Search among crystals that contain cadmium for a wanted minimum direct gap

Of 12 crystals that contain cadmium, which reaches a minimum direct gap of 1.182 eV (tolerance 0.100 eV)? Each candidate is calculated in turn with PBEsol+U in VASP. Before these calculations, each structure was relaxed with PBEsol. The mean atomic mass is already known for each candidate:

```
candidate             structure  mean atomic mass (u)
MgCd3SeS3                   R3m                  67.1
KCdF3          cubic perovskite                  41.7
Mg3Zn2CdSe3S3              P31m                  54.1
Cd7Se2S5                  I-4m2                  78.9
CdZnS2                     P3m1                  60.5
Mg4CdO5                  I4/mmm                  29.0
MgZn2CdS4                  P3m1                  49.5
Mg3Zn2CdO6                   Cm                  34.3
Mg2CdHg3O6                 C2/m                  71.6
Zn2Cd2Te3S                   Cm                  96.3
ZnCdC2O6                    R-3                  29.8
CaCdC2O6                    R-3                  27.3
```

For crystals that contain cadmium, mean atomic mass and minimum direct gap have mostly moved in opposite directions in earlier results: a higher mean atomic mass, a smaller minimum direct gap. Candidates are picked accordingly. Run 1: CaCdC2O6. Result 4.405 eV. A higher mean atomic mass should lower the result. Candidate Mg2CdHg3O6 (71.6 u) gives 1.575 eV. From a linear estimate the target lies at a mean atomic mass of about 77.8 u. Cd7Se2S5, with 78.9 u, comes nearest of those left and gives 0.779 eV. End of search, three runs in total. By the results and the rule used to choose candidates, the mean atomic mass sought lies between 71.6 u and 78.9 u. No untried candidate has a mean atomic mass in this window. Closest: Mg2CdHg3O6, with 1.575 eV.